To pin down the strain along [111] under uniaxial stress at which VFeCoGe (F-43m) had a volume per atom of 11.81 Å³, within 0.01 Å³, a series of PET-OMat-S runs was made in UPET. Only a fixed set of settings was available for the simulations: -2.25, -1.5, -0.75 and 0 %.

Starting at 0 %, the calculation returned 11.88 Å³. The value so far was too high. Since stretching a crystal usually gives it more volume, the next run used -0.75 %, which gave 11.84 Å³. A straight line through the last two runs reached the target at about -1.31 %. The nearest available setting was -1.5 %, which gave 11.81 Å³. That was close enough to 11.81 Å³, and the search ended after three runs.